# The static permittivity of SrBiIO2 (Cmcm) as a function of biaxial strain in the (010) plane, with a search for a target value

I look for the biaxial strain in the (010) plane at which the static permittivity of SrBiIO2 (Cmcm) comes to 14.12, within 0.06, using PBEsol in the unnamed code. I can give results for -1, -0.5, 0, +0.5 and +1 % only, since these are the settings at which runs are possible.

The run at -1 % comes first and gives 13.23. The first run uses the setting at one end of the range and gives a value that is too low. Only settings on one side remain, so 0 % comes next. It gives 13.81. Drawing a straight line through the last two results, I expect the target at about +0.53 %. At +0.5 %, the nearest setting, I get 14.15. This falls within the tolerance, so I ended the search.